To see where the mean nearest-neighbour distance of Ge3SnS4 (Pmmm) comes to 2.6919 Å within 0.0010 Å, I varied the pressure and calculated each case with r2SCAN in VASP. The settings available to me are 0, 0.5, 1 and 1.5 GPa, and nothing in between.

I began with 0 GPa, which gave 2.7122 Å.

The last result was too high, and since pressure usually brings the atoms closer together, 1 GPa was the sensible next setting. That run gave 2.6990 Å.

A linear estimate from the two latest runs gives about 1.54 GPa. The nearest available setting is 1.5 GPa, and there the result was 2.6925 Å.

That falls within the tolerance, so I did not need further runs. It took three runs in all.